Using SevenNet-l3i5 in SevenNet, we determined the pressure required for the volume per atom of NiCu2Se3 (P-6m2) to equal 18.43 Å³ within 0.06 Å³. Runs are available at 0, 1.5, 3, 4.5 and 6 GPa and at no other settings.

An initial calculation at 0 GPa returned 19.63 Å³. It is known that pressure lowers the volume per atom. With the current value too high, the search moved to 1.5 GPa, where the result was 19.28 Å³.

The last two results, joined by a straight line, point to about 5.1 GPa. A calculation at the nearest available setting, 4.5 GPa, gave 18.69 Å³. A linear estimate based on the last two runs places the target near 5.8 GPa. We therefore calculated at 6 GPa, the closest available setting, and obtained 18.43 Å³. The result is within the tolerance, and no further runs were needed. In total the search took four runs.